Finding the shear strain between [110] and [001] at which CdS (zinc blende) reaches a given band gap

Calculations with PBEsol+D3(BJ) in GPAW are used to find a shear strain between [110] and [001] for CdS (zinc blende). At that setting, the band gap should equal 0.87 eV within 0.01 eV. Each structure had first been relaxed with a different method, r2SCAN. Calculations are available only at the following settings: 0, +1.5, +3 and +4.5 %.

The search starts at 0 %, which gives 0.93 eV.
The value from the first run is too high. That run used the outermost setting, so nothing lies further in that direction. We therefore turn to +1.5 %, and obtain 0.90 eV.
A straight line through the two latest results suggests about +3.0 %. Since +3 % is the nearest setting, we run there. It gives 0.87 eV.
This lies within the tolerance of the target, so the search ends.